# Which of the crystals that contain lanthanum has the wanted band gap

We search 12 crystals that contain lanthanum for one whose band gap equals 1.924 eV within 0.200 eV. Each candidate in turn gets a calculation with PBE in VASP. Earlier calculations provide the following values of the volume per atom for the candidates.

```
candidate    structure  volume per atom (Å³)
La2YAlO6        P4/mmm                13.648
LaLuAl2O6          R32                10.656
CaLiLaHf3O9       P3m1                14.030
LaScAl2O6          R32                10.518
KLaIrO4           I4mm                14.170
La2YAlO6           R-3                13.313
La2MnCoSn2       P-4m2                25.152
La2Al8Ni        P4/mmm                19.980
La2YScO6         P-3m1                16.515
LaCo2SiGe         I4mm                16.681
La2TiAl3O9        Cmmm                10.574
LaYAl2O6          Imm2                10.806
```

To choose among the candidates, the search uses what earlier results show for crystals that contain lanthanum, namely that a larger volume per atom mostly comes with a smaller band gap.

A first calculation for LaCo2SiGe yields 0.000 eV.

Since the value is too low, we choose La2YAlO6 (R-3), with a smaller volume per atom of 13.313 Å³. The calculation gives 4.253 eV.

From a straight line through the last two results, the target corresponds to a volume per atom of about 15.157 Å³. Of the crystals left, KLaIrO4 (14.170 Å³) fits best and returns 0.000 eV.

The value falls short, so the search moves to a smaller volume per atom. La2YAlO6 (P4/mmm), at 13.648 Å³, returns 1.881 eV.

So the search ends here, with the crystal it looks for.